## Locating the share of Se replaced by S at which Sb2Se3 (Pnma) reaches a target lattice parameter b

For Sb2Se3 (Pnma), we vary the share of Se replaced by S until the lattice parameter b matches 3.873 Å within 0.007 Å. All runs use SevenNet-0+D3(BJ) in SevenNet. The available settings are limited to 0, 16.7, 50, 75 and 100 %.

We start at 16.7 % and obtain 3.968 Å. The value exceeds the target. To find the direction, we run a second calculation at 50 %, which gives 3.926 Å. A straight line through the last two runs reaches the target at about 92 %. The nearest available setting is 100 %, which gives 3.856 Å. Between 50 % and 100 %, where the target lies, we try 75 % and obtain 3.877 Å. The result meets the target of 3.873 Å within the tolerance, so the search stops after four runs.